Here we have 11 films with (110) faces, and we want the one whose electron affinity is 2.134 eV, give or take 0.100 eV. The electron affinity of each candidate gets calculated with PBE in VASP, one after the other. Before any of these calculations, the crystal structures had been relaxed with PBEsol, which is another method.

From earlier calculations we already know the band gap of each candidate:

| candidate | crystal structure | film | band gap (eV) |
|---|---|---|---|
| InAs(110) | zinc blende | 12.9 Å | 0.60 |
| NaLiCl2(110) | P4/mmm | 5.4 Å | 5.41 |
| MgV2O6(110) | C2/m | 9.8 Å | 2.49 |
| InP(110) | zinc blende | 22.9 Å | 0.95 |
| CaCl2(110) | fluorite | 9.4 Å | 4.63 |
| TaBO4(110) | I4_1/amd | 13.2 Å | 3.39 |
| SrF2(110) | – | 8 Å, Sr at the surface | 5.58 |
| Sc2Si2O7(110) | C2/m | 15.2 Å | 4.12 |
| SiGe(110) | zinc blende | 15.7 Å, H-capped | 0.86 |
| Li3Al3H2F10(110) | – | 9 Å, H at the surface | 5.71 |
| Ba3Ca2S5(110) | – | 11 Å, Ca at the surface | 1.42 |

We can lean on earlier results here. For films with (110) faces, a larger band gap mostly comes with a smaller electron affinity.

Starting with InP(110), we get an electron affinity of 4.207 eV. The value is too high. A crystal with a larger band gap is taken next, Sc2Si2O7(110) (4.12 eV), and gives 3.079 eV. That is too high, so a crystal with a larger band gap comes next: NaLiCl2(110), with a band gap of 5.41 eV. It gives 1.527 eV. Taking a straight line through the last two results, the target lands at a band gap near 4.91 eV, so we try CaCl2(110), at 4.63 eV, and get 1.669 eV. So this is where the search ends up after four runs. From the results so far and the rule we used to steer it, the crystal we want should have a band gap between 4.12 eV and 4.63 eV, with 2.134 eV as the goal. None of the candidates we haven't tried yet falls inside that range. The closest result was for CaCl2(110), at 1.669 eV.